Task: find which of 13 crystals that contain lanthanum has a longitudinal speed of sound of 6.068 km/s within 0.100 km/s, calculating the longitudinal speed of sound with PBE in VASP for one candidate at a time.

Known mean atomic mass of each candidate:

| candidate | structure | mean atomic mass (u) |
|---|---|---|
| LaS | rock salt | 85.48 |
| La2CdS4 | spinel | 74.07 |
| LaLuAl2O6 | I-42m | 46.38 |
| La2SnPbO6 | R-3 | 69.97 |
| LaGa2BiO6 | P4/mmm | 58.33 |
| LaYScAlO6 | R3 | 39.57 |
| La3AlC | Pm-3m | 91.14 |
| LaYAl2O6 | P4/mmm | 37.78 |
| LaH2 | fluorite | 46.98 |
| Ba2LaSbO6 | Fm-3m | 63.13 |
| LaPd2Sn | P4/mmm | 117.61 |
| Li3LaBiP | P3m1 | 66.61 |
| LaScB2O6 | R-3 | 30.15 |

Earlier results for crystals that contain lanthanum show that those with a higher mean atomic mass mostly have a lower longitudinal speed of sound. This guides the choice.

For LaScB2O6, tried first, the longitudinal speed of sound comes out at 6.918 km/s.

Too high. Next is LaLuAl2O6, whose mean atomic mass is higher (46.38 u). Result: 6.944 km/s.

The rule of thumb fails for LaLuAl2O6: its result is further from the target. Mean atomic mass does not settle it, so the search continues. To come down, the search turns to a higher mean atomic mass: Ba2LaSbO6 (mean atomic mass 63.13 u) yields 5.490 km/s.

A linear estimate places the target near a mean atomic mass of 56.47 u. Of the remaining candidates, LaGa2BiO6 (58.33 u) is closest and yields 6.039 km/s.

This matches 6.068 km/s within the tolerance, so this crystal is the one looked for.